### Screening crystals of space group P4/mmm that contain platinum by bulk modulus

There are 10 crystals of space group P4/mmm that contain platinum to choose from, and the goal is a bulk modulus of 249.89 GPa within 6.00 GPa. Candidates are calculated in turn with PBEsol in VASP.

The table lists the formation energy for each candidate, as obtained in earlier calculations.

```
candidate  formation energy (eV/atom)
NiPtRu2                         0.128
Mg2AgPt                        -0.533
PdPt                           -0.033
Ti2PtW                         -0.545
CuPt                           -0.115
AgPt                            0.058
AuPt                            0.027
K4NiPtH4                       -0.127
LiInPt2                        -0.594
CoPt                           -0.075
```

For crystals of space group P4/mmm that contain platinum, earlier results link a higher formation energy to a higher bulk modulus in most cases. This is used to pick the next candidate.

1. I started with CuPt and got a bulk modulus of 225.73 GPa.
2. The result is below the target, so I moved to a crystal with a higher formation energy, namely PdPt at -0.033 eV/atom. It gives 249.19 GPa.

That matches the target within the tolerance, so the search stops with this crystal.